# Crystals of space group R3m screened for mean nearest-neighbour distance

This section searches 13 crystals of space group R3m for a mean nearest-neighbour distance of 2.6578 Å, within 0.0300 Å. Calculations are done individually with UPET, using PET-MAD-S 1.6.

The table below gives the mean atomic mass for each candidate.

| candidate | mean atomic mass (u) |
|---|---|
| GeSnTe2 | 111.6 |
| GaCuS2 | 49.3 |
| Zn2TeS | 72.6 |
| MgPbSe2 | 97.4 |
| GaIn6As7 | 91.6 |
| GaInCdO4 | 51.6 |
| NaAsTeSe | 76.1 |
| CoPdSO | 53.4 |
| Sc2AlGaN4 | 30.3 |
| ZrHfN2 | 74.4 |
| GaB4As2N3 | 30.5 |
| Cd6Hg2Te6SeS | 122.0 |
| ZnPbS2 | 84.2 |

For crystals of space group R3m, earlier results indicate that a higher mean atomic mass mostly goes with a larger mean nearest-neighbour distance. The next candidate is chosen on this basis.

Starting with Zn2TeS, the result is 2.4177 Å.

Too low. Moving to a higher mean atomic mass, the next run is GaIn6As7 (mean atomic mass 91.6 u), with a result of 2.5993 Å.

A straight line through the last two results puts the target at a mean atomic mass of about 97.7 u. Of the remaining candidates, MgPbSe2 comes nearest (97.4 u), and it gives 2.6709 Å.

The result matches the target, which identifies this crystal as the one sought and ends the search.